Using r2SCAN in VASP, we look for the pressure that brings the lattice parameter a of NaLaTi2O6 (P4/mmm) to 3.834 Å, with a tolerance of 0.003 Å. The available settings are limited to 0, 2.5, 5, 7.5 and 10 GPa.

Our first try is at 2.5 GPa, which gives 3.850 Å.

Our current value is too high, and pressure usually shortens the lattice parameters. The search therefore moves to 5 GPa, which gives 3.834 Å. The result falls within the tolerance, so the search is finished after two runs.